**The density of Mg2Zn3O5 (R3m) as a function of biaxial strain in the (0001) plane, with a search for a target value**

The question is which biaxial strain in the (0001) plane brings the density of Mg2Zn3O5 (R3m) to 4.279 g/cm³ within 0.007 g/cm³. I calculate this with PET-OMat-S in UPET. I could only run the calculations at 0, +0.8, +1.6 and +2.4 %.

My first run is at 0 % and yields 4.368 g/cm³. So far the result is too high, and stretching a crystal usually lowers its density. I therefore tried +0.8 % next and got 4.325 g/cm³.

A linear estimate gives about +1.66 %. The nearest setting to that is +1.6 %, where the result is 4.281 g/cm³. That is close enough to the target of 4.279 g/cm³, and the search ends here.